The aim is a density of states near the Fermi level of 0.93 states/eV per atom for Ir (fcc), within 0.01 states/eV per atom, by changing the biaxial strain in the (001) plane. Each setting was calculated with PBEsol, using GPAW. Since the calculations can only be done at -1.5, 0, +1.5 and +3 %, the question really comes down to which of these settings gets closest.

The first run, at −1.5 %, gives 0.87 states/eV per atom.

Starting at an extreme setting has a useful consequence here: the value was too low, so every remaining candidate lies on the same side. The next run used +1.5 % and returned 0.93 states/eV per atom.

That is close enough to 0.93 states/eV per atom, so no further runs were needed.